# Finding the strain along [001] under uniaxial stress that gives TiTaNbN3 (Pmm2) a target uniaxial stress

For TiTaNbN3 (Pmm2), the strain along [001] under uniaxial stress is varied until the uniaxial stress comes to −9.4 GPa within 1.0 GPa. Runs use VASP with PBEsol. Each run must use one of the following settings: -2, -1, +1 and +2 %.

Starting at +2 %, the result is 9.4 GPa. With the value too high, the search moves toward −1 % because more stretching needs more tensile stress. That run gives −4.7 GPa.

Drawing a straight line through the last two runs puts the target at about −2.0 %. The run at −2 %, nearest to it, gives −9.6 GPa. With this result inside the tolerance, the search for −9.4 GPa is complete.